We sought the share of Zn replaced by Cd at which the band gap of MgZn4O5 (Cm) reaches 0.192 eV within 0.040 eV, using PBEsol calculations in the unnamed code. Calculations are available only at the following settings: 0, 25, 50 and 75 %.

We began at 25 %, which yields 0.657 eV. As the result lies above the target and a single run does not indicate which way to proceed, we tried 0 %, which gives 1.047 eV. A linear estimate from the last two results places the target near 55 %. At the closest available setting, 50 %, we obtain 0.437 eV. From a linear estimate based on the last two runs, the target should be reached near 70 %. The run at 75 %, the nearest available setting, gives 0.219 eV. The result is within the tolerance, so no further runs were required.

The table below summarizes all runs described above, in chronological order.

| share replaced (%) | band gap (eV) |
|---|---|
| 25 | 0.657 |
| 0 | 1.047 |
| 50 | 0.437 |
| 75 | 0.219 |